Tuning the lattice parameter c of InCuAg2 (P3m1) by pressure

This exercise finds the pressure giving InCuAg2 (P3m1) a lattice parameter c of 8.93 Å, within 0.02 Å. All runs are r2SCAN calculations in VASP. Only the settings 0, 4, 8, 12 and 16 GPa are available for runs.

The first run, at 0 GPa, gives 9.08 Å.

It is known that pressure usually shortens the lattice parameters. The value so far is too high, so the next run uses 8 GPa, with a result of 8.89 Å.

We now know the answer lies between 0 GPa and 8 GPa. At 4 GPa the result is 8.98 Å.

The search ends without a setting inside the tolerance. The results for 4 GPa and 8 GPa, which are neighbours, enclose the target of 8.93 Å. Of these, 8 GPa comes closest with 8.89 Å. Drawing a straight line between them gives about 6.2 GPa for the target.